## Density among crystals of two elements

The task is to identify which of 11 crystals of two elements has a density within 0.30 g/cm³ of 4.90 g/cm³, calculating the density with LDA+SOC in the unnamed code for one candidate at a time.

The following table gives the known mean atomic mass of every candidate.

| candidate | mean atomic mass (u) |
|---|---|
| CsCl (CsCl type) | 84.2 |
| RbCl (CsCl type) | 60.5 |
| GaAs (zinc blende) | 72.3 |
| GaN (zinc blende) | 41.9 |
| LaS (rock salt) | 85.5 |
| MgTe (wurtzite) | 76.0 |
| KIr (CsCl type) | 115.7 |
| AlCd3 (P-3m1) | 91.1 |
| VPt (P4/mmm) | 123.0 |
| YHg (CsCl type) | 144.7 |
| InP (zinc blende) | 72.9 |

Earlier results show a trend for crystals of two elements. Those whose mean atomic mass is higher mostly have a higher density, and this guides the selection. We start with YHg: 10.22 g/cm³. Above target, so the search moves to AlCd3, with a lower mean atomic mass (91.1 u), and obtains 7.72 g/cm³. Too high. Next is InP, whose mean atomic mass is lower at 72.9 u. Result: 4.91 g/cm³. This crystal meets the target of 4.90 g/cm³, and the search stops here.